Which of 11 crystals of space group P3m1 that contain nitrogen has an elastic constant C11 of 169.87 GPa, within 20.00 GPa? We calculate the elastic constant C11 for one candidate at a time, with PBEsol in VASP. For each candidate, the formation energy from earlier calculations is listed below.

\begin{tabular}{lr}
\hline
candidate & formation energy (eV/atom) \\
\hline
ZnCdNF & -0.59 \\
Hf2WCN2 & -1.00 \\
CdGeN2 & 0.21 \\
AlB2N3 & -1.09 \\
YAl2InN4 & -1.00 \\
InB2N3 & -0.23 \\
HfNbV2N4 & -1.37 \\
YGaInN3 & -0.57 \\
ZrHf2C2N & -1.38 \\
TiZnN2 & -0.95 \\
AlSiCN & -0.86 \\
\hline
\end{tabular}

Earlier results for crystals of space group P3m1 that contain nitrogen show that those with a higher formation energy mostly have a lower elastic constant C11. This guides the choice.

The first candidate is ZrHf2C2N, with an elastic constant C11 of 516.23 GPa. The result is above the target, so the next candidate has a higher formation energy. InB2N3, at -0.23 eV/atom, gives 327.36 GPa. Too high. We move to a higher formation energy and take CdGeN2 (0.21 eV/atom), which gives 174.28 GPa. This crystal fits the target within tolerance, so the search stops here.